The task here is to find the biaxial strain in the (010) plane at which the minimum direct gap of AlInO3 (Cm) comes to 2.070 eV, within 0.010 eV. We answer it by calculation with PBE in CP2K. Before these calculations were made, the structures were relaxed with PBEsol, a different method. Calculations are available only at the following settings: -0.8, 0, +0.8 and +1.6 %.

A first calculation at +1.6 % yields 1.984 eV. Because the opening run used a setting at the end of the range and fell short, every remaining candidate lies on a single side of it. We take 0 % next and obtain 2.150 eV. A linear estimate from the last two runs places the target near +0.77 %. We take the nearest available setting, +0.8 %, and obtain 2.068 eV. This is close enough to the target, and no further run is needed.